# On the strain along [001] under uniaxial stress required for a given uniaxial stress of NaBiO2 (C2/c)

The aim was a uniaxial stress of -0.90 GPa for NaBiO2 (C2/c), to within 0.20 GPa, by adjusting the strain along [001] under uniaxial stress. The calculations used PBE in VASP. The available settings are limited to -1.5, -0.75, +0.75 and +1.5 %, so the answer has to be taken from among these.

At +0.75 %, the calculation gives 0.89 GPa. At this point the result is too high. It is known that more stretching needs more tensile stress, so the search moves to -1.5 %. This gives -1.79 GPa. Drawing a straight line through the two most recent points puts the target near -0.75 %, so the next run is at -0.75 %, the closest setting available, and it yields -0.90 GPa. The result is within the tolerance, which ends the search after three runs.